The task is to find the biaxial strain in the (0001) plane at which the density of Pb3TeSeS (P3m1) reaches 8.55 g/cm³, to within 0.01 g/cm³. Calculations with LDA in VASP 6.6.1 are used to answer it. For this study, calculations are possible at -3, -2, -1 and 0 % and at no other setting.

Starting at 0 %, the value obtained is 8.41 g/cm³.

The result stands too low, and stretching a crystal usually lowers its density. On that basis −2 % is chosen next and gives 8.55 g/cm³.

That is close enough to the target, and the search stops at this point.